Which of 12 crystals that contain oxygen has a minimum direct gap of 3.694 eV, within 0.100 eV? The minimum direct gap is calculated for one candidate at a time, with HSE06@PBE in GPAW. Before these calculations, the geometries were relaxed with PBEsol.

Candidates and their known mean atomic mass:

\begin{tabular}{lr}
\hline
candidate & mean atomic mass (u) \\
\hline
LaYGa2O6 (Fm-3m) & 46.3 \\
TaInN2O (C2/m) & 68.0 \\
Sr2TaBiO6 (C2/m) & 66.1 \\
BaCaHfSnO6 (F-43m) & 57.1 \\
LiBO2 (P2\_1/c) & 12.4 \\
Zr2SiGeO8 (P3) & 34.3 \\
BaGa2Si2O8 (P-3) & 35.5 \\
Mg6WSO12 (R-3) & 27.7 \\
LaTa3O9 (C2/m) & 63.5 \\
AlAsO4 (I-4) & 27.7 \\
KLiTa2O6 (R3) & 50.4 \\
Zr2SiGeO8 (C2) & 34.3 \\
\hline
\end{tabular}

Earlier results for crystals that contain oxygen show a trend. Those with a higher mean atomic mass mostly have a smaller minimum direct gap. This guides the choice of the next candidate.

1. First: LiBO2. Result: 7.450 eV.
2. The value is too high, so the search moves to a higher mean atomic mass. BaCaHfSnO6 has 57.1 u, and its result is 5.658 eV.
3. Too high. So the next pick has a higher mean atomic mass. TaInN2O, with 68.0 u, gives 1.985 eV.
4. The two latest results on a straight line point to a mean atomic mass near 62.9 u. Of the remaining crystals, LaTa3O9 is closest, with 63.5 u. It gives 4.353 eV.
5. Drawing a straight line through the last two results gives a mean atomic mass of about 64.8 u. Sr2TaBiO6, at 66.1 u, is the nearest candidate left. Its result is 3.677 eV.

This is the crystal the search was for. The search ends.